We search 9 crystals of three elements for a mean nearest-neighbour distance of 2.93 Å, allowing a tolerance of 0.04 Å. Each candidate is treated individually with UPET at the PET-MAD-S 1.6 level.

The mean atomic mass of each candidate, already known, is listed below.

```
candidate  structure  mean atomic mass (u)
Ag3Au3Sn2        R3m                 144.0
Li2CdPb      Heusler                  83.4
HfGe5N8           Pm                  46.7
Hf3MoC4         R-3m                  84.9
AlIn2N3         P3m1                  49.8
LuYF6          Fm-3m                  47.2
Ag4PbSb2        R-3m                 126.0
Na2ZnGe         Cmcm                  46.0
PtPb3S8         R-3m                  89.4
```

As earlier results for crystals of three elements show, candidates whose mean atomic mass is higher usually have a mean nearest-neighbour distance that is larger as well. The search is steered by this trend.

1. The search starts with PtPb3S8, which gives 2.52 Å.
2. The value lies below the target. The next candidate, Ag4PbSb2, has a higher mean atomic mass of 126.0 u and gives 2.92 Å.

Accordingly, this is the crystal in question, and the search ends here.